Target: a Debye temperature of 308.88 K, within 10.00 K, among 10 crystals of space group P4/mmm. Each candidate is calculated with PET-OMAD-S in UPET, one after the other. Earlier calculations give the volume per atom of each candidate, listed below.

```
candidate  volume per atom (Å³)
Ta2PtW                    16.42
Na2IBr                    29.70
TaNbRh6                   14.20
ScAlIr2                   14.71
Sn2AsP                    22.14
YSc2AlN4                  11.47
AgMo3                     15.74
InBi                      28.41
TiZnIr2                   13.89
SnPbSe2                   27.43
```

In crystals of space group P4/mmm, the Debye temperature is mostly lower when the volume per atom is larger, as earlier results show. The search uses this trend to pick candidates.

For SnPbSe2, the first candidate, the result is 191.43 K.

The result lies below the target. Next is Sn2AsP, whose volume per atom of 22.14 Å³ is smaller, and the calculation gives 280.96 K.

With the value too low, Ta2PtW follows, with a smaller volume per atom of 16.42 Å³. It yields 264.55 K.

Against expectation, Ta2PtW moves the result away from the target. Since volume per atom does not account for everything, the search proceeds. Since the value is below the target, a crystal with a smaller volume per atom is chosen next. This is ScAlIr2, at 14.71 Å³, and it gives 380.41 K.

The last two results define a straight line that meets the target at a volume per atom of about 15.77 Å³. The nearest remaining candidate, AgMo3 at 15.74 Å³, yields 311.11 K.

That is within the tolerance, which ends the search with this crystal.